I want to find which of 11 crystals of space group I-42d has a transverse speed of sound of 2.735 km/s, within 0.070 km/s. I calculate the transverse speed of sound one candidate at a time with PBEsol in GPAW 26.7.0. For each candidate the table gives the known mean atomic mass.

| candidate | mean atomic mass (u) |
|---|---|
| ZnGeAs2 | 72 |
| CdSiAs2 | 73 |
| Si2SnC | 47 |
| CdSnAs2 | 95 |
| CdSiP2 | 51 |
| Ga2SiS | 50 |
| ZnGeSb2 | 95 |
| Si2GeC | 35 |
| MgSiAs2 | 51 |
| AlCuTe2 | 86 |
| CdPbAs2 | 117 |

In earlier results for crystals of space group I-42d, the mean atomic mass and the transverse speed of sound mostly move in opposite directions, with a higher mean atomic mass usually meaning a lower transverse speed of sound. This guides my choice. Starting with ZnGeSb2, I obtain a transverse speed of sound of 2.225 km/s. The value falls short, so the next candidate is CdSiAs2, with the lower mean atomic mass of 73 u. I get 2.534 km/s. The result is too low. Next is ZnGeAs2, whose mean atomic mass is lower at 72 u, and it gives 2.742 km/s. That matches the target of 2.735 km/s, so the search ends here after three runs.